We seek the share of Al replaced by In at which MgAl (R-3m) has a mean nearest-neighbour distance of 2.9718 Å, to within 0.0030 Å. The answer comes from LDA calculations run in VASP. Runs can be carried out at 0, 25, 50, 75 and 100 %, and at no other setting.

The initial run is made at 0 % and gives 2.9617 Å. The opening run, at an outermost setting, returned a value below the target. All remaining candidates lie on one side of it. The search continues with 25 %, which gives 2.9701 Å. This lies within the tolerance of the target, and the search ends.